Adjusting biaxial strain in its plane to reach a target ionisation energy in Mg4I5Br3 (single layer)

At which biaxial strain in its plane does Mg4I5Br3 (single layer) have an ionisation energy of 6.48 eV, to within 0.02 eV? Calculations with PBEsol in VASP are used to answer this. At present, the calculations can be carried out at 0, +1.5, +3 and +4.5 % only.

At 0 %, the first result is 6.43 eV. Too low at the extreme setting means the remaining settings are all on one side. The next run uses +3 % and returns 6.67 eV. Next, +1.5 % is chosen because it lies between 0 % and +3 %, whose results enclose the target. It gives 6.55 eV. The search ends without a setting that meets the tolerance. Results for the neighbouring settings 0 % and +1.5 % bracket 6.48 eV, yet both miss it. Closest is 0 %, with 6.43 eV, and linear interpolation places the target near +0.6 %.